Using PET-OMat-S in UPET, we calculate the mean nearest-neighbour distance of 16 crystals that contain yttrium one by one until a value of 2.912 Å, within 0.040 Å, turns up. The mean atomic mass of each candidate is already known and listed below:

<table>
<tr><th>candidate</th><th>mean atomic mass (u)</th></tr>
<tr><td>NaYCo4O8 (F-43m)</td><td>34</td></tr>
<tr><td>YCd4BiO4 (P4/mmm)</td><td>81</td></tr>
<tr><td>LaYRh2As2 (Pmm2)</td><td>97</td></tr>
<tr><td>CaY2Te2Se2 (P2/m)</td><td>90</td></tr>
<tr><td>Y2Al3Fe (R-3m)</td><td>52</td></tr>
<tr><td>Lu2YAlO6 (R32)</td><td>56</td></tr>
<tr><td>LuYN2 (P4/mmm)</td><td>73</td></tr>
<tr><td>CsYBr2Cl2 (R3m)</td><td>75</td></tr>
<tr><td>YAlSi (Cmcm)</td><td>48</td></tr>
<tr><td>Y2Al3GaN6 (P1)</td><td>34</td></tr>
<tr><td>YScGa2N4 (P2/m)</td><td>41</td></tr>
<tr><td>Y3Sc3FeP2 (Amm2)</td><td>58</td></tr>
<tr><td>YSc (R-3m)</td><td>67</td></tr>
<tr><td>Y3TiCd5Si6 (P31m)</td><td>70</td></tr>
<tr><td>Y2MgAu2Sn (P3m1)</td><td>119</td></tr>
<tr><td>YScN2 (Imma)</td><td>40</td></tr>
</table>

Earlier results for crystals that contain yttrium point to a trend. A higher mean atomic mass mostly comes with a larger mean nearest-neighbour distance, so we pick candidates accordingly.

1. First up is NaYCo4O8, which gives 1.968 Å.
2. That's too low, so next is a crystal with a higher mean atomic mass: CaY2Te2Se2, at 90 u. It gives 2.926 Å.

This is the crystal we were looking for, so the search ends here.